Searching crystals of space group I4/mcm for a target maximum zone-centre phonon frequency without LO shift

Among 8 crystals of space group I4/mcm, we are looking for a maximum zone-centre phonon frequency without LO shift of 327.79 cm⁻¹, within 6.00 cm⁻¹, calculating one candidate after another with PET-OMAD-S in UPET 0.3.1. Earlier calculations already give the volume per atom of each candidate, listed below.

| candidate | volume per atom (Å³) |
|---|---|
| ScInSe2 | 25.809 |
| LiInSe2 | 22.722 |
| Sc2Ir | 19.460 |
| InTlTe2 | 31.540 |
| InSbSe2 | 26.437 |
| KHF2 | 13.362 |
| ZnGeTe2 | 24.195 |
| Al2Cu | 14.459 |

Earlier results for crystals of space group I4/mcm show that those with a larger volume per atom mostly have a lower maximum zone-centre phonon frequency without LO shift. We use this to guide the choice. Our first calculation, for Sc2Ir, gives 237.42 cm⁻¹. That is too low, so we moved to a crystal with a smaller volume per atom: Al2Cu, at 14.459 Å³. It gives 318.15 cm⁻¹. A straight line through the last two results puts the target at a volume per atom of about 13.862 Å³. Of the candidates left, KHF2 comes closest, with 13.362 Å³, and it gives 1629.60 cm⁻¹. The search ends here without a match. Going by the results so far and the rule that guided the search, the crystal we want should have a volume per atom between 13.362 Å³ and 14.459 Å³, but none of the untried candidates falls in that range. The closest result came from Al2Cu, at 318.15 cm⁻¹.